The pressure at which Mo4Te4Se3S (Cm) reaches a target mean nearest-neighbour distance

Which pressure yields a mean nearest-neighbour distance of 2.5407 Å (within 0.0020 Å) for Mo4Te4Se3S (Cm)? We answer with r2SCAN+rVV10 calculations in VASP. Runs are possible at 0, 2, 4, 6 and 8 GPa, and at no other setting.

At 0 GPa, the first calculation yields 2.5650 Å. We know that pressure usually brings the atoms closer together. With the current value too high, this points to 2 GPa, which yields 2.5560 Å. A linear estimate puts the target at about 5.4 GPa. The closest available setting is 6 GPa, which yields 2.5403 Å. This matches the target 2.5407 Å within the tolerance, so no further run is needed. The search uses three runs.